## Finding a target transverse speed of sound among crystals that contain germanium

We search 10 crystals that contain germanium for a transverse speed of sound of 3.76 km/s, within 0.10 km/s, running LDA in CP2K on a single candidate at each step.

From earlier calculations, the mean nearest-neighbour distance of every candidate is already known:

| candidate | mean nearest-neighbour distance (Å) |
|---|---|
| Ge2SnS3 (P3m1) | 2.599 |
| Fe3Ge2 (P-6m2) | 2.325 |
| Si7Ge (P-43m) | 2.340 |
| Ge2SnTe2Se (P3m1) | 2.830 |
| GeAs2Te3S (R3m) | 2.740 |
| CaGe2 (P6_3mc) | 2.651 |
| SiGe (rock salt) | 2.572 |
| GeC (zinc blende) | 1.951 |
| GeSnTeSe (P4/mmm) | 2.939 |
| TiNiGe (half-Heusler) | 2.394 |

Among crystals that contain germanium, a larger mean nearest-neighbour distance mostly goes with a lower transverse speed of sound, according to earlier results. The search uses this to choose among the candidates. The first candidate is GeC, with a transverse speed of sound of 5.24 km/s. Since the value is too high, the next choice is Si7Ge, with a larger mean nearest-neighbour distance of 2.340 Å. The calculation returns 4.80 km/s. This is too high, so the next candidate has a larger mean nearest-neighbour distance: Ge2SnS3, at 2.599 Å. It gives 2.54 km/s. The last two results suggest, by a linear estimate, a mean nearest-neighbour distance of about 2.459 Å, so the next candidate is TiNiGe (2.394 Å). Its result is 3.70 km/s. The search therefore ends with this crystal as the one sought.